Finding the pressure that gives KLaHf2O6 (Fm-3m) the minimum direct gap we want

Our goal here is a minimum direct gap of 2.727 eV for KLaHf2O6 (Fm-3m), within 0.010 eV. We vary the pressure and calculate each setting with PBE in VASP 6.6.1. We can only run calculations at 0, 3, 6, 9 and 12 GPa, so those are the settings we have to work with.

Running first at 0 GPa, we get 2.651 eV. Starting at an end of the range, we get a value that is too low. That leaves one direction to search in. 3 GPa comes next and gives 2.724 eV. Close enough: the result sits within the tolerance, so the search ends here.